Search for the strain along [100] under uniaxial stress that brings the band gap of AlInAsP (Pmm2) to 1.55 eV, within 0.02 eV. The values are calculated with MS2 in GPAW. Structures: relaxed first with PBEsol, a separate method. The calculations can be done at -2, -1, 0, +1 and +2 % and at no other setting.

The search begins at 0 %, with a result of 1.38 eV.

This is too low. One run does not show the direction. A second run at +2 % gives 1.55 eV.

That meets the tolerance, and the search stops after two runs.